Calculations with PBEsol+D3(BJ) in SIESTA 5.4.2 are used to find the biaxial strain in the (100) plane at which AlGa2As2P (I-4m2) has a band gap of 0.95 eV, to within 0.04 eV. The choice is limited to -3.6, -2.4, -1.2 and 0 %, because runs were possible only at these settings.

Starting at 0 % gives a value of 1.45 eV. With the first run at the limit of the range and its value too high, only the settings on the far side were left to try. -2.4 % came next and gave 0.94 eV. This meets the target within the tolerance, which ended the search. If the runs are interpolated, the setting for exactly 0.95 eV is about -2.35 %.